At which thickness of a film with (110) faces does the mean nearest-neighbour distance of TiAu2 (I4/mmm) come to 2.800 Å, to within 0.002 Å? Calculations with MACE-MPA-0 in MACE 0.3.16 are used to answer this. Calculations are available only at the following settings: 4.8, 7.2, 9.7 and 12.1 Å.

A first calculation at 7.2 Å returns 2.793 Å. The value is too low, and one run alone does not indicate how the setting should change. A second calculation at 9.7 Å yields 2.794 Å.

The direction of the last step was correct, but its size was too small. Continuing in the same direction, the run at 12.1 Å gives 2.801 Å. This lies within the tolerance around the target of 2.800 Å, and the search ends after three runs.

The table that follows gathers all of the runs described above, in their original order.

```
thickness (Å)	mean nearest-neighbour distance (Å)
7.2	2.793
9.7	2.794
12.1	2.801
```